### Finding the thickness of a film with (010) faces that gives Ga (Cmce) a desired work function

At which thickness of a film with (010) faces does the work function of Ga (Cmce) come to 4.75 eV, within 0.01 eV? We settle this by calculations with LDA in SIESTA 5.4.2. These calculations start from structures previously relaxed with PBEsol. Calculations are available only at the following settings: 7.6, 11.5, 15.3 and 19.1 Å.

We begin at 15.3 Å and obtain 4.71 eV. That falls short of the target. To learn which direction helps, we make a second run at 7.6 Å, which gives 4.50 eV. The last step went the wrong way, so we go to the other side, to 19.1 Å, which gives 4.75 eV. With that, the target is met within the tolerance, and the search ends.